The share of N replaced by O at which InN (wurtzite) reaches a target lattice parameter c

Runs with PET-MAD-S 1.6 in UPET are used to determine the share of N replaced by O at which InN (wurtzite) has a lattice parameter c of 5.722 Å, within 0.002 Å. Calculations are available only at 0, 5.56, 12.5 and 25 %.

A first run at 25 % yields 5.745 Å.

A value above the target from the first run, taken at an end of the range, leaves only one direction open. Next in that direction is 12.5 %, with a result of 5.722 Å. As this is within the tolerance around the target, the search ends.